### Finding the strain along [111] under uniaxial stress that gives Ba2BiSbO6 (Fm-3m) a set transverse strain

SevenNet 0.13.0 calculations with SevenNet-0 guide the search. The target is a transverse strain of -0.34 % for Ba2BiSbO6 (Fm-3m), within 0.07 %. We vary the strain along [111] under uniaxial stress. The runs exist for -2, -1, +1 and +2 %, and for no other settings.

We begin with -1 %. This gives 0.34 %. Here a crystal that is stretched in one direction usually shrinks across it. Our result is too high, so +1 % is the sensible next step. It yields -0.34 %. This meets the target of -0.34 %. The search ends.